To find the strain along [001] under uniaxial stress at which La2Si2O7 (Fd-3m) has a volume per atom of 11.177 Å³ (within 0.007 Å³), I did a series of MACE-MPA-0+D3(BJ) runs with MACE 0.3.16. The calculations can only be run at -2.4, -1.6, -0.8 and 0 %.

I started at 0 %, which gave 11.266 Å³. So far the value had come out too high. As stretching a crystal usually gives it more volume, the sensible next step was -0.8 %, and that run gave 11.230 Å³. The last step helped but fell short, so the next run went further, to -1.6 %. The result was 11.195 Å³. That was the right direction but not far enough. Continuing to -2.4 % gave 11.160 Å³. None of the available settings gets within the tolerance. The target of 11.177 Å³ sits between the results for -2.4 % and -1.6 %, adjacent settings, and the better of them is -2.4 % with 11.160 Å³. A linear interpolation suggests the target would be reached at about -2.01 %.